Adjusting strain along [100] under uniaxial stress to reach a chosen mean nearest-neighbour distance for InAlN2 (Cm)

The question is at what strain along [100] under uniaxial stress the mean nearest-neighbour distance of InAlN2 (Cm) reaches 1.947 Å, to within 0.001 Å. It is answered by calculations with LDA in GPAW. Only -3, -1.5, 0, +1.5 and +3 % are on offer as run settings.

A first calculation at 0 % comes out at 1.944 Å. Because stretching a crystal usually moves its atoms apart, and the current value is too low, +3 % is the setting to try next. It gives 1.950 Å.

The last two runs, joined by a straight line, point to roughly +1.5 %. Running at +1.5 %, the nearest available, gives 1.947 Å. That is within the tolerance of the target, so the search stops here after three runs.